Goal: a lattice parameter a of 4.174 Å for CdSe (wurtzite), within 0.006 Å, by tuning the pressure. Calculations: LDA in VASP. I can only run the calculations at 0, 2, 4 and 6 GPa.

The first run, at 0 GPa, gives 4.260 Å.

The current value is too high, and pressure usually shortens the lattice parameters. That points me to 4 GPa, which came out at 4.172 Å.

Good enough: the result is within tolerance, and I made two runs in total.